The question is which of 12 crystals that contain sulfur has a volume per atom of 19.026 Å³, within 0.300 Å³. We calculate the volume per atom with PET-OMat-S+D3(BJ) in UPET 0.3.1, one candidate at a time. The mean atomic mass of every candidate is known in advance, so here it is.

| candidate | structure | mean atomic mass (u) |
|---|---|---|
| ZrTiS6 | Pm | 41 |
| WMo3Se3S5 | Pm | 72 |
| Hf2Se3S | C2/m | 104 |
| Cd5PbTeSe3S2 | Cm | 100 |
| Zn2Al2S5 | P-3m1 | 38 |
| MoSeS | P-6m2 | 69 |
| HfSnSe2S2 | Pm | 87 |
| MnHg2S3 | I-4m2 | 92 |
| HfSnSe3S | P3m1 | 94 |
| Nb2ZnCdS7 | C2 | 53 |
| LiYS2O8 | Amm2 | 24 |
| Hf3Se2S4 | C2/m | 91 |

Among crystals that contain sulfur, a higher mean atomic mass has mostly gone with a larger volume per atom in earlier results, so we can use the mean atomic mass as a guide.

Let's begin with Cd5PbTeSe3S2. Its volume per atom is 29.917 Å³. We're over the target, so the next candidate should have a lower mean atomic mass. Zn2Al2S5 has 38 u, and it comes out at 17.097 Å³. The value is below the target, so we move to Nb2ZnCdS7, with its higher mean atomic mass of 53 u. It gives 23.510 Å³. If we draw a straight line through the last two points, the target sits at a mean atomic mass near 43 u. The closest remaining candidate is ZrTiS6, at 41 u, which gives 18.936 Å³. This is close enough to the target of 19.026 Å³, so the search can stop with this crystal.